At which pressure does the elastic constant C11 of Na2Te (antifluorite) come to 42.6 GPa, within 1.0 GPa? I tried to answer this with PBEsol calculations in Quantum ESPRESSO. I could only run the calculations at 0, 2, 4 and 6 GPa, so the answer has to come from those settings.

I started at 6 GPa and got 56.5 GPa. At the edge of the available range, the first setting gives a value above the target. The search is thus restricted to one side. Setting 4 GPa is tried next and yields 49.6 GPa. Drawing a straight line through the last two results, I expect the target near 2.0 GPa. I ran the closest available setting, 2 GPa, and got 42.2 GPa. This falls within the tolerance, and I stopped there.